At which share of Co replaced by Cu does the volume per atom of Co3S4 (Fd-3m) come to 15.32 Å³, within 0.10 Å³? Calculations with PBEsol in VASP 6.6.1 answer this. No values are stored for settings other than 0, 33.3, 66.7, 83.3 and 100 %.

First, at 100 %: 15.96 Å³. Starting from an end of the range produced a value that was too high, so all remaining candidates lie on one side. Next in line is 83.3 %, with a result of 15.63 Å³. A straight line through the last two runs reaches the target at about 68 %. The nearest available setting is 66.7 %, which gives 15.27 Å³. Since this lies within the tolerance of the target, no further runs are needed.